At which biaxial strain in its plane does the maximum zone-centre phonon frequency without LO shift of NbSe2 (single layer) attain 275 cm⁻¹, within a tolerance of 1 cm⁻¹? This question is addressed by PBE calculations in CP2K 2026.2. Runs could be performed exclusively at 0, +1.2, +2.4 and +3.6 %, and no intermediate settings were considered.

We begin at 0 %, which gives 284 cm⁻¹. A result that is too high at the outermost setting leaves only one direction open. The subsequent run therefore used +2.4 %, for which the value was 266 cm⁻¹. From a linear estimate through the last two points, the target is expected near +1.2 %. We therefore run at +1.2 %, the closest available setting, and obtain 275 cm⁻¹. The value thus meets the target of 275 cm⁻¹ within the stated tolerance, and the search ends here after three runs.